Screening of crystals of space group Im-3m for a target transverse speed of sound

Of 15 crystals of space group Im-3m, one is sought whose transverse speed of sound comes to 2.531 km/s, within 0.090 km/s. Each candidate is calculated in turn with PBEsol in the unnamed code. The table lists the known mean atomic mass of every candidate.

| candidate | mean atomic mass (u) |
|---|---|
| V7Pt | 68.96 |
| Y3ScCu4 | 70.73 |
| Al4RhRu3 | 64.26 |
| Al4Co3Ni | 42.93 |
| K4I3Cl | 71.57 |
| Al4NiRu3 | 58.73 |
| Al4CoNi3 | 42.87 |
| Ti3Mo5 | 77.92 |
| GaNi4Ge3 | 65.30 |
| V7Rh | 57.44 |
| Al4Rh3Ru | 64.72 |
| HfV3Co4 | 70.88 |
| InNi4Ge3 | 70.94 |
| V3W5 | 134.00 |
| Sc4AlRu3 | 63.75 |

Among crystals of space group Im-3m, a higher mean atomic mass has mostly gone with a lower transverse speed of sound in earlier results, and the search uses this as a guide.

For the first candidate, Al4CoNi3, the transverse speed of sound comes out as 3.479 km/s. This is too high, so the next candidate has a higher mean atomic mass: GaNi4Ge3, at 65.30 u. It gives 1.680 km/s. By a linear estimate, the target lies at a mean atomic mass of about 54.69 u. The next candidate is V7Rh, nearest at 57.44 u, with a result of 2.511 km/s. Its result meets the target of 2.531 km/s within the tolerance, and the search among the crystals ends.